### The share of Rb replaced by K at which Rb4SeS4 (P-43m) reaches a set volume per atom

At which share of Rb replaced by K does the volume per atom of Rb4SeS4 (P-43m) come to 34.17 Å³, within 0.20 Å³? The search answers this with PBE calculations in GPAW. Calculations are available only at 0, 25, 50, 75 and 100 %.

The starting point is 50 %. There the value is 33.31 Å³. This value is too low. One run does not show which way to go. A second run is therefore made at 0 %. It gives 35.27 Å³.

By a straight line through the last two results, the target lies at about 28 %. Of the available settings, 25 % is nearest. It yields 34.30 Å³. This value is close enough to the target. The search is complete.